Using r2SCAN in VASP, we calculate the density of 13 crystals of space group P4mm that contain selenium one at a time until one comes to 5.18 g/cm³, within 0.10 g/cm³.

Each candidate comes with a known mean atomic mass, as listed below.

```
candidate	mean atomic mass (u)
Rb2Cu2TeSe	84
CsNa2CuSe2	67
Na2Cu2TeSe	63
ZnSn2Pb3Se6	117
SrHfSb2Se2	111
Hg3Pb3Se4S2	134
ZnPbSe2	108
NaGaTeSe	75
GaAgTeSe	96
BaTiSe3	84
AlAuTeSe	108
GeSnTeSe	99
Zn3Pb3Se4S2	100
```

Earlier results for crystals of space group P4mm that contain selenium show that those with a higher mean atomic mass mostly have a higher density, and we use this to guide the choice.

GaAgTeSe goes first, with a density of 6.72 g/cm³. That is too high, so next comes a crystal with a lower mean atomic mass: NaGaTeSe, whose mean atomic mass is 75 u. It gives 5.05 g/cm³. That is too low, so next comes a crystal with a higher mean atomic mass: Rb2Cu2TeSe, whose mean atomic mass is 84 u. It gives 5.14 g/cm³. So this is the crystal in question, and no further candidates need to be checked.